The task is to find a crystal with an elastic constant C33 of 137.4 GPa, within 10.0 GPa, among 12 crystals that contain bismuth. Calculations run one by one with MACE-MPA-0+D3(BJ) in MACE 0.3.16. Table of formation energies, one per candidate, from earlier calculations:

| candidate | formation energy (eV/atom) |
|---|---|
| La2TiBiO6 (R3) | −2.9533 |
| CsZr2BiO6 (P4/mmm) | −2.6472 |
| Ba6Na2BiAsO12 (R-3) | −2.3649 |
| LaScAlBiO6 (R3) | −3.0562 |
| AgBiPI (R3m) | −0.1151 |
| Si4BiSb3O14 (R-3m) | −2.0853 |
| BiSbI3Cl3 (P3) | −0.9371 |
| Bi2Se3 (R-3m) | −0.4499 |
| Pb4BiSb3O14 (R-3m) | −1.1875 |
| BiSbI6 (R3) | −0.7733 |
| CuSiBiS (R3m) | −0.0494 |
| CuBiAsCl (R3m) | −0.1910 |

For crystals that contain bismuth, earlier results link formation energy and elastic constant C33. A higher formation energy mostly means a lower elastic constant C33. The next candidate is chosen on that basis. The search starts with LaScAlBiO6, which gives 206.6 GPa. Too high. So the next pick has a higher formation energy. Ba6Na2BiAsO12, with −2.3649 eV/atom, gives 138.2 GPa. Target met by Ba6Na2BiAsO12: 138.2 GPa. Runs made: two runs.